Search over biaxial strain in the (0001) plane for a target mean nearest-neighbour distance of Hf2MoCN2 (P3m1)

Calculations with PET-OMat-S in UPET are used to find the biaxial strain in the (0001) plane at which the mean nearest-neighbour distance of Hf2MoCN2 (P3m1) comes to 2.189 Å, within 0.001 Å. For this question, results can be obtained at -1.5, -1, -0.5 and 0 % only.

A first run was made at 0 %, giving 2.198 Å.

With the value so far being too high, the search is moved towards −1 %, because stretching a crystal usually moves its atoms apart. This run gives 2.189 Å.

This meets the target of 2.189 Å: at −1 %, 2.189 Å was obtained, after two runs in all.